Identifying a crystal with a set effective hole mass among crystals of space group C2/m

Among 11 crystals of space group C2/m, we search for one with an effective hole mass of 1.31 mₑ within 0.04 mₑ. Candidates are computed one by one using GLLB-SC in GPAW 26.7.0. Before the present calculations, each structure was relaxed with rev-vdW-DF2.

The table below lists the band gap of each candidate, known from earlier calculations.

<table>
<tr><th>candidate</th><th>band gap (eV)</th></tr>
<tr><td>GeSnBi4S8</td><td>1.19</td></tr>
<tr><td>PtSn3Se8</td><td>0.83</td></tr>
<tr><td>FeTe2C2N2</td><td>1.45</td></tr>
<tr><td>GeSnSb4Te8</td><td>0.35</td></tr>
<tr><td>CdSn3O4</td><td>1.11</td></tr>
<tr><td>MgGeO2</td><td>3.97</td></tr>
<tr><td>CdSnBr4</td><td>3.51</td></tr>
<tr><td>GeSn3O4</td><td>2.95</td></tr>
<tr><td>PtSnSe3S</td><td>0.58</td></tr>
<tr><td>CdSnI2Br2</td><td>2.65</td></tr>
<tr><td>MoTeSe</td><td>1.16</td></tr>
</table>

Earlier results for crystals of space group C2/m indicate that those with a larger band gap mostly have a larger effective hole mass, which is used to guide the search.

Starting with GeSnBi4S8 yields 0.56 mₑ.

Since the value is too low, GeSn3O4 is tried next, having a larger band gap of 2.95 eV. It yields 1.25 mₑ.

Following a straight line through the last two results points to a band gap of roughly 3.10 eV. The nearest candidate, CdSnBr4 with 3.51 eV, gives 1.29 mₑ.

This identifies the crystal sought, which concludes the search.